Finding a crystal with a target maximum zone-centre phonon frequency without LO shift among crystals of space group I-42m

Which of 12 crystals of space group I-42m has a maximum zone-centre phonon frequency without LO shift of 284 cm⁻¹, within 9 cm⁻¹? We calculate the maximum zone-centre phonon frequency without LO shift for one candidate at a time, with MACE-MPA-0 in MACE.

We start from the bulk modulus values of the candidates, which come from earlier calculations:

```
candidate   bulk modulus (GPa)
GaCu2BS4                 89.19
In2CdGeSb4               42.36
Mg2AlAgS4                58.35
Mg2ScCuS4                59.06
Mg2GaCuTe4               41.16
ScGaCu2S4                69.54
ZrZnCu2Se4               55.94
NiPb3P4                  51.16
In2CdGeP4                66.59
Cu2HgSiSe4               56.98
Ca2GaAgTe4               30.18
CaCu2SnSe4               46.74
```

For crystals of space group I-42m, earlier results suggest that the maximum zone-centre phonon frequency without LO shift is mostly higher when the bulk modulus is higher. We let this guide the search.

First comes Mg2ScCuS4: 328 cm⁻¹. Since the value is too high, the next candidate has a lower bulk modulus: NiPb3P4 with 51.16 GPa, giving 302 cm⁻¹. The last two results give a linear estimate of about 45.69 GPa for the bulk modulus. Of the remaining crystals, CaCu2SnSe4, at 46.74 GPa, is nearest, and it gives 215 cm⁻¹. Here the search finds nothing. Going by the results and by the rule that guided the search, the bulk modulus of the wanted crystal should lie between 46.74 GPa and 51.16 GPa. No untried candidate has a bulk modulus in that range. Of all results, the one for NiPb3P4 came closest, at 302 cm⁻¹.